### The biaxial strain in the (0001) plane that gives Si3SnC4 (P3m1) a chosen volume per atom

The target is a volume per atom of 11.94 Å³ for Si3SnC4 (P3m1), within 0.03 Å³. The setting to vary is biaxial strain in the (0001) plane. Each run uses GFN1-xTB in tblite 0.8.0. The settings at which a calculation may be performed are restricted to 0, +1, +2 and +3 %.

The search begins at 0 %. There the value is 11.75 Å³. So far the result was too low. It is known that stretching a crystal usually gives it more volume. That pointed to +1 % as the next setting. The run gave 11.94 Å³. The value is close enough to the target. No further runs are needed.